The target is a volume per atom of 24.3 Å³ for In4As3N (R3m), with a tolerance of 0.1 Å³. The setting varied is biaxial strain in the (10-10) plane, and each point is calculated with LDA in the unnamed plane-wave code. Runs are restricted to -2.4, -1.2, 0, +1.2 and +2.4 %, with no intermediate settings possible.

We start at 0 % and obtain 24.0 Å³. The search moves to +2.4 %, because the value is too low and stretching a crystal usually gives it more volume. The result there is 24.6 Å³. The last two runs, joined by a straight line, point to about +1.2 %. At +1.2 %, the nearest setting available, the result is 24.3 Å³. With the result this close to 24.3 Å³, within the tolerance, no further runs are needed. The search took three runs.